Target: a density of states near the Fermi level of 0.536 states/eV per atom, within 0.020 states/eV per atom. Candidates: 14 films that contain boron. Each is calculated in turn with PBEsol, using GPAW. Known mean nearest-neighbour distances of the candidates, from earlier calculations:

| candidate | crystal structure | film | mean nearest-neighbour distance (Å) |
|---|---|---|---|
| ZrB2(11-20) | – | 8 Å, Zr at the surface | 2.0016 |
| ScTaB2(100) | Pmn2_1 | 4.7 Å | 2.0503 |
| Co2MoB4(001) | Immm | 18.5 Å | 1.9253 |
| Mg2Al3B10(11-20) | – | 8 Å, Mg at the surface | 1.8851 |
| Ta9Ga4B2(100) | – | 10 Å, B at the surface | 2.4373 |
| ZrB12(001) | Fm-3m | 7.4 Å | 1.7408 |
| NiB(001) | Cmcm | 7.4 Å | 1.9264 |
| FeNiB(110) | Fmmm | 5.3 Å | 2.0425 |
| YB2(11-20) | P6/mmm | 8.2 Å | 2.0345 |
| ReB2(10-10) | P6_3/mmc | 10.0 Å | 1.9134 |
| Co2B(101) | I4/mcm | 7.9 Å | 2.0544 |
| Co4BP3(001) | – | 11 Å, B at the surface | 2.1235 |
| Sc3Hf2B5C5(11-20) | – | 7 Å, Hf at the surface | 1.8993 |
| MoB(001) | Cmcm | 4.6 Å | 2.0091 |

Since earlier results for films that contain boron mostly pair a larger mean nearest-neighbour distance with a higher density of states near the Fermi level, the search is guided by the mean nearest-neighbour distance.

For Sc3Hf2B5C5(11-20), the first candidate, the density of states near the Fermi level is 0.258 states/eV per atom. The result is below the target. A larger mean nearest-neighbour distance is needed, so ScTaB2(100) (2.0503 Å) comes next and gives 0.550 states/eV per atom. That is the crystal we were looking for, found after two runs.